## Finding the share of As replaced by P at which AlAs (zinc blende) reaches a target heat capacity at 300 K

The aim is to find the share of As replaced by P at which AlAs (zinc blende) has a heat capacity at 300 K of 21.4 J/(K·mol of atoms), to within 0.1 J/(K·mol of atoms). The runs use PBEsol in Quantum ESPRESSO 7.5. The available settings are 0, 25, 50 and 100 %, and no others.

The first run, at 25 %, gives 21.8 J/(K·mol of atoms).

That is too high. One run alone does not tell which way to go, so the next is at 50 %. It gives 21.4 J/(K·mol of atoms). That matches 21.4 J/(K·mol of atoms) within the tolerance, so no more runs are needed.